The task is to find the biaxial strain in the (0001) plane at which ZnSiO3 (R32) has a volume per atom of 8.801 Å³, to within 0.009 Å³. I use r2SCAN in VASP 6.6.1 for the runs. Calculations can be run at -1.5, -1, -0.5 and 0 %, but not at values in between or beyond these.

At 0 %, the first calculation yields 8.865 Å³. The value so far is too high. Since stretching a crystal usually gives it more volume, I moved to -1 %, which gave 8.742 Å³.

From the last two runs, a linear estimate gives roughly -0.52 %. I use -0.5 %, as close as the settings allow, and get 8.805 Å³. That is within the tolerance, so the search stops here.